Here is our question. At which pressure does the maximum zone-centre phonon frequency without LO shift of CsO2 (I4/mmm) reach 1193 cm⁻¹, within 2 cm⁻¹? We answer it with MACE-MPA-0 calculations in MACE. Only the following settings can be chosen for a run: 0, 2, 4 and 6 GPa.

First we try 0 GPa. We obtain 1176 cm⁻¹. A result that is too low at the outermost setting leaves only one direction open. The subsequent run therefore used 2 GPa, for which the value was 1194 cm⁻¹. The result is close enough to the target of 1193 cm⁻¹. We can stop the search now. If we interpolate between the runs, we can go one step further. Exactly 1193 cm⁻¹ would be reached near 1.89 GPa.